Matching a target ionisation energy among single layers that contain iodine

To find which of 12 single layers that contain iodine came to an ionisation energy of 6.0 eV, within 0.1 eV, candidates were calculated singly in GPAW with PBE. The band gap of each candidate, known from earlier calculations, was as follows.

```
candidate  band gap (eV)
NiI2                0.42
BiSbI6              2.32
GeI2                2.12
ZrHfI2N2            0.86
Cd2PI               0.58
YI3                 3.14
MnI2                1.19
SbI3                2.23
AsI3                2.25
CdSnI4              1.90
CuAgI2              1.70
KI                  4.06
```

In earlier results for single layers that contain iodine, those with a larger band gap tended to have a higher ionisation energy. Candidates were chosen with this in mind.

First, NiI2 was taken, giving an ionisation energy of 5.3 eV. The value lay below the target, so CuAgI2, with a larger band gap (1.70 eV), followed. It gave 5.1 eV. The result for CuAgI2 moved away from the target, against the rule of thumb, so the band gap was not all that counted. A candidate with a larger band gap was needed because the result was too low. YI3, with 3.14 eV, gave 6.6 eV. From the last two results, a straight line gave a band gap of about 2.56 eV for the target. BiSbI6, at 2.32 eV, was the nearest remaining crystal and gave 6.3 eV. The value lay above the target, so CdSnI4, with a smaller band gap (1.90 eV), followed. It gave 5.8 eV. A straight line through the last two results put the target at a band gap of about 2.07 eV. Of the remaining candidates, GeI2 came nearest, at 2.12 eV, and it gave 6.0 eV. The search ended here, since this was the crystal that had been sought.